## Tuning the lattice parameter a of Ti4Co7Ge6 (Im-3m) by pressure

The question is at which pressure the lattice parameter a of Ti4Co7Ge6 (Im-3m) reaches 7.5702 Å, within 0.0040 Å. Calculations with r2SCAN in the unnamed plane-wave code answer it. Only the settings 0, 1.5, 3, 4.5 and 6 GPa are available for runs.

Starting at 0 GPa gives a value of 7.5911 Å. It is known that pressure usually shortens the lattice parameters. The value reached so far is too high. The next run therefore uses 3 GPa. Its result is 7.5526 Å. A straight line through the two latest points reaches the target at roughly 1.6 GPa. The setting 1.5 GPa comes closest. The run there gives 7.5715 Å. The tolerance is met. The search is complete after three runs.